Tuning the uniaxial stress of ZnS (zinc blende) by strain along [001] under uniaxial stress

We search for the strain along [001] under uniaxial stress that brings the uniaxial stress of ZnS (zinc blende) to 1.916 GPa. The tolerance is 0.200 GPa. All runs use LDA in GPAW 26.7.0. The runs are limited to -3, -1.5, +1.5 and +3 %.

A run at -3 % comes first. It gives -1.765 GPa. The current value is too low. The next setting follows from physics, because more stretching needs more tensile stress. We choose +1.5 %. It yields 0.986 GPa. A straight line through the last two runs reaches the target at about +3.0 %. The nearest available setting is +3 %. It gives 2.030 GPa. The target of 1.916 GPa is reached at +3 %, where the value is 2.030 GPa.